# Screening silver-doped crystals that contain selenium for a chosen change in volume per atom

The question is which of 11 silver-doped crystals that contain selenium has a change in volume per atom of 0.40 %, within 0.10 %. The change in volume per atom is calculated with PBEsol in the unnamed plane-wave code, one candidate at a time. For each candidate the distance to the site's neighbours is known from earlier calculations and appears in the following table.

| candidate | crystal structure | defect | mean distance to neighbours (Å) |
|---|---|---|---|
| KLiSe | P4/nmm | Ag-doped, cell of 48 atoms | 2.71 |
| Cu3AsSe4 | I-42m | Ag-doped, cell of 32 atoms | 2.54 |
| ZnHgTeSe | R3m | Ag-doped, cell of 28 atoms | 2.66 |
| Sn2Pb4Te5Se | P3m1 | Ag-doped, cell of 36 atoms | 3.03 |
| Zn2HgTe2Se | Cm | Ag-doped, +4.5% biaxial strain in the (10-10) plane, cell of 24 atoms | 2.67 |
| Cd3Hg3Te4Se2 | P3m1 | Ag-doped, cell of 36 atoms | 2.68 |
| Zn4CdTe4Se | Imm2 | Ag-doped, cell of 50 atoms | 2.66 |
| Zn5Te4Se | R3m | Ag-doped, cell of 40 atoms | 2.69 |
| Pb2SeS | P4/mmm | Ag-doped, cell of 32 atoms | 2.91 |
| Hg4TeSe3 | P3m1 | Ag-doped, cell of 32 atoms | 2.66 |
| MnGa2Se4 | I-4 | Ag-doped, cell of 35 atoms | 2.58 |

In silver-doped crystals that contain selenium, as earlier results show, the change in volume per atom mostly falls as the distance to the site's neighbours rises, being smaller where the distance to the site's neighbours is larger, and the choice follows this. For Ag-doped Sn2Pb4Te5Se, the first candidate, the change in volume per atom comes out as -2.02 %. This result is too low, so a crystal with a smaller distance to the site's neighbours is taken next: Ag-doped KLiSe, with a distance to the site's neighbours of 2.71 Å. It gives 0.45 %. The crystal sought is thus found, its value meeting the target of 0.40 % within the tolerance.